Finding the biaxial strain in the (010) plane that gives TaNbP2 (Pmm2) a chosen density

Which biaxial strain in the (010) plane gives TaNbP2 (Pmm2) a density of 9.11 g/cm³, to within 0.01 g/cm³? MACE-MPA-0 runs in MACE 0.3.16 settle this. The accessible settings are limited to -1.5, -1, -0.5 and 0 %.

A first run at 0 % yields 8.99 g/cm³.

So far the value is too low, and stretching a crystal usually lowers its density. Hence the next run uses -1 %. Result: 9.11 g/cm³. The target 9.11 g/cm³ is met within the tolerance, and the search ends.